### Picking a crystal from the crystals that contain silicon by its elastic constant C12

Question for this entry: which of the 12 crystals that contain silicon reaches an elastic constant C12 of 44 GPa (within 3 GPa)? Each candidate gets its own PET-MAD-S 1.6 calculation in UPET. From earlier calculations I already have the volume per atom of each candidate:

| candidate | structure | volume per atom (Å³) |
|---|---|---|
| MgSiO3 | R-3c | 10.48 |
| Si3P4 | P31c | 20.66 |
| W2MoSi3Ge3 | I4mm | 14.17 |
| SiSn2Pb | P-4m2 | 32.55 |
| MoSi2 | P6_222 | 13.24 |
| PdSi | P2_13 | 14.15 |
| Y3Ag3SiPb2 | P-62m | 23.02 |
| ZrSi2C3 | P6_3mc | 12.30 |
| ZrTaSi2 | R-3m | 17.95 |
| Si6SnPb | R3m | 23.97 |
| Y3SiGeF | P-4m2 | 23.74 |
| HfVSiN | R3m | 13.18 |

From what I have seen before for crystals that contain silicon, the elastic constant C12 tends to fall as the volume per atom rises. I pick candidates on that basis. For HfVSiN, the first candidate, the result is 98 GPa. Above target. Next candidate: Y3SiGeF, volume per atom 23.74 Å³, which is larger. It gives 52 GPa. The last two results point, along a straight line, to a volume per atom near 25.58 Å³. I ran Si6SnPb, whose volume per atom is 23.97 Å³, and got 47 GPa. This is within tolerance, so the search ends here after three runs.